Screening crystals of space group P4_2/mmc for a target minimum optical phonon frequency

Objective: one of 9 crystals of space group P4_2/mmc with a minimum optical phonon frequency of 120.6 cm⁻¹, to within 3.0 cm⁻¹. Method: PBE in VASP 6.6.1, one candidate per run. Earlier calculations give the volume per atom of each candidate:

| candidate | volume per atom (Å³) |
|---|---|
| NiS | 16.01 |
| PdO | 12.90 |
| CuO | 11.25 |
| PtS | 19.02 |
| ZrH | 13.10 |
| CuS | 18.36 |
| PdS | 19.26 |
| TiH | 9.99 |
| NiCu2O3 | 10.84 |

Candidates are ordered using a trend found earlier for crystals of space group P4_2/mmc, in which a larger volume per atom mostly goes with a lower minimum optical phonon frequency.

Initial candidate: PdS, with 108.8 cm⁻¹.

The result is too low. Next is a crystal with a smaller volume per atom: PtS, with 19.02 Å³. It gives 104.2 cm⁻¹.

PtS departs from the assumed trend, so factors other than volume per atom also contribute. The search continues. Since the result lies below the target, the next candidate should have a smaller volume per atom. This is CuS, with 18.36 Å³, and its calculation gives 121.2 cm⁻¹.

This crystal is therefore identified as the one sought, and no further candidates are examined.